### Locating the biaxial strain in the (10-10) plane at which Si4SnC5 (R3m) reaches a target mean nearest-neighbour distance

Si4SnC5 (R3m): the biaxial strain in the (10-10) plane is sought at which the mean nearest-neighbour distance equals 1.9011 Å within 0.0020 Å. Runs use PBEsol in VASP 6.6.1. Runs are available only at -1.5, -0.75, 0, +0.75 and +1.5 %.

The search begins at -0.75 %, with a result of 1.8919 Å. The last result was too low. Given that stretching a crystal usually moves its atoms apart, 0 % is chosen next. It yields 1.9019 Å. The result lies within tolerance. Total: two runs.